## Finding the share of B replaced by Ga that gives BP (zinc blende) a target heat capacity at 300 K

Problem: find the share of B replaced by Ga for which the heat capacity at 300 K of BP (zinc blende) is 19.00 J/(K·mol of atoms), within 0.40 J/(K·mol of atoms). Method: calculations with PBEsol, carried out in VASP. We are restricted to runs at 0, 25, 50, 75 and 100 %.

Starting at 100 %, we obtain 21.88 J/(K·mol of atoms).

Next comes 75 %, which gives 20.63 J/(K·mol of atoms). It is chosen because the first run, made at the extreme setting, gave a value that was too high, so only settings on the opposite side are left to try.

A straight line through the last two runs reaches the target at about 42 %. The nearest available setting is 50 %, which gives 19.16 J/(K·mol of atoms).

That result is close enough to 19.00 J/(K·mol of atoms), and the search stops after three runs.